# Share of Si replaced by Ge and the lattice parameter a of SiO2 (P6_3/mmc)

Target: a lattice parameter a of 5.3293 Å ± 0.0200 Å for SiO2 (P6_3/mmc), by adjusting the share of Si replaced by Ge. Calculations: LDA, SIESTA. Settings available for runs: 0, 25, 50, 75 and 100 %. Intermediate values are not covered.

At 100 %, the calculation gives 5.6289 Å. 50 % is tried next and gives 5.4325 Å. It was the only direction left, because the first run used an extreme setting and its value was too high.

From a linear estimate the target lies at about 24 %. Running at the nearest setting, 25 %, yields 5.3313 Å. This matches the target of 5.3293 Å within tolerance. The search stops after three runs.